## Screening crystals of space group R3m that contain silicon by elastic constant C44

We search 11 crystals of space group R3m that contain silicon for an elastic constant C44 of 59 GPa, with a tolerance of 3 GPa, calculating one candidate at a time with SevenNet-l3i5 in SevenNet. For each candidate the formation energy is known from earlier work, and the values are shown below.

| candidate | formation energy (eV/atom) |
|---|---|
| FeNiRu2Si8 | -0.4100 |
| CoRuSi2Sb2 | -0.2933 |
| Si4SnC5 | 0.0447 |
| HfMoSiC | -0.5450 |
| Si9Sn7 | 0.1734 |
| CoIrRu2Si8 | -0.4440 |
| HgSiSnO | -0.1210 |
| Si3Ge5Sn2 | 0.0508 |
| Ti2SiN | -1.2439 |
| SiSn2Pb | 0.2326 |
| HfNbSiC | -0.7132 |

Earlier results for crystals of space group R3m that contain silicon show that those with a higher formation energy mostly have a lower elastic constant C44, and we use this to guide the choice.

Our first candidate, Si3Ge5Sn2, gives 19 GPa. This is too low, so the next candidate should have a lower formation energy: CoIrRu2Si8, with -0.4440 eV/atom. It gives 57 GPa. That matches the target of 59 GPa within the tolerance, and the search is complete after two runs.